Screening of crystals that contain oxygen for a target volume per atom

The task is to identify which of 8 crystals that contain oxygen has a volume per atom of 14.818 Å³ within 0.300 Å³. Candidates are calculated one after another with PBEsol, using the unnamed code.

The following table gives the known mean atomic mass of each candidate.

```
candidate    structure  mean atomic mass (u)
Sr2CrGeO6        P-3m1                  39.6
LaZnPO          P4/nmm                  62.8
TiO2              Pbcn                  26.6
CaFe2Si4O12         C2                  24.0
Mg5Cd2O7          C2/m                  32.7
LaCuO2        P6_3/mmc                  58.6
Sr2SnO4         I4/mmm                  51.1
Ti2SiPbO8         P3m1                  38.3
```

The choice of the next candidate was guided by earlier results for crystals that contain oxygen, according to which the volume per atom mostly rises with the mean atomic mass. The first candidate is LaZnPO, for which a volume per atom of 17.456 Å³ is obtained. Since the value is too high, the search moves to a lower mean atomic mass. For LaCuO2, with 58.6 u, 17.680 Å³ is obtained. Against the expected tendency, LaCuO2 gives a value further from the target, so the mean atomic mass cannot be the sole criterion. Further calculations are performed. A crystal with a lower mean atomic mass is required because the result lies above the target. Sr2SnO4, with a mean atomic mass of 51.1 u, is calculated next and gives 14.734 Å³. This is within the tolerance of the target, 14.818 Å³, and this crystal is therefore identified as the one sought. The search ended after three runs.